Tuning the mean nearest-neighbour distance of GaN (wurtzite) by biaxial strain in the (0001) plane

The question is at which biaxial strain in the (0001) plane the mean nearest-neighbour distance of GaN (wurtzite) reaches 1.9358 Å, within 0.0020 Å. Calculations with PET-OMat-S+D3(BJ) in UPET answer it. Each run must use one of the settings -1.5, -0.75, 0, +0.75 and +1.5 %.

At 0 % the result is 1.9538 Å. It is known that stretching a crystal usually moves its atoms apart. The value reached so far is too high. The next run therefore uses -1.5 %. Its result is 1.9355 Å. This lies within the tolerance, and the search ends.